The search looks among 13 crystals that contain tantalum for one with a formation energy of -1.89 eV/atom, within 0.10 eV/atom. Candidates are calculated one by one with PBEsol in VASP. The following values of mean nearest-neighbour distance come from earlier calculations on the candidates.

| candidate | structure | mean nearest-neighbour distance (Å) |
|---|---|---|
| Ta3NbRu4Sb4 | P-43m | 2.65 |
| Ta2CdO6 | C2/m | 1.92 |
| TaWC2 | P-3m1 | 2.22 |
| TaNbCN | P4/mmm | 2.20 |
| TaNbW2 | F-43m | 2.78 |
| HfTa3C4 | P4/mmm | 2.23 |
| TaCoNiRu | F-43m | 2.57 |
| Ta2Se3 | P2_1/m | 2.57 |
| HfTa3O8 | Pmmm | 2.02 |
| Ta2NbW3C6 | Cm | 2.20 |
| TaCo4W | F-43m | 2.46 |
| TaVSb2O10 | Amm2 | 1.84 |
| HfTa4W2C7 | R3m | 2.21 |

Among crystals that contain tantalum, a larger mean nearest-neighbour distance has mostly gone with a higher formation energy in earlier results. The search uses this to pick the next candidate. For Ta2NbW3C6, the first candidate, the formation energy comes out as -0.22 eV/atom. The target lies below this value, so TaVSb2O10, at a smaller mean nearest-neighbour distance of 1.84 Å, is calculated next: -1.86 eV/atom. The crystal matches the target of -1.89 eV/atom. The search ends after two runs.